### Step by step: choosing the biaxial strain in the (0001) plane for a wanted density in Ge3Sn (P-3m1)

Our goal was a density of 5.260 g/cm³, within 0.010 g/cm³, for Ge3Sn (P-3m1). The question was which biaxial strain in the (0001) plane gave this, and we found out by calculation with GFN1-xTB in tblite. We restricted ourselves to -1.6, -0.8, 0, +0.8 and +1.6 %, because no calculations could be carried out at any other setting.

At 0 %, the first calculation gave 5.311 g/cm³. At this point the value was too high. We knew that stretching a crystal usually lowers its density, so we chose +1.6 % as the next setting, on the side that this pointed to. It gave 5.207 g/cm³. Using a linear estimate from the last two runs, we expected the target at about +0.78 %. The run at +0.8 %, the nearest available setting, gave 5.256 g/cm³. This was within the tolerance, so the search stopped here.